The aim is to find the pressure for which BN (P6_3/mmc) has a volume per atom of 8.56 Å³, with a tolerance of 0.03 Å³. Each run is a calculation with r2SCAN+rVV10 in VASP 6.6.1. Calculations are available only at the following settings: 0, 1.5, 3 and 4.5 GPa.

At 0 GPa, the first run gives 8.85 Å³. Given that the value is too high and that pressure lowers the volume per atom, the appropriate next setting is 1.5 GPa. It yields 8.56 Å³. This is within the tolerance, so the search stops here.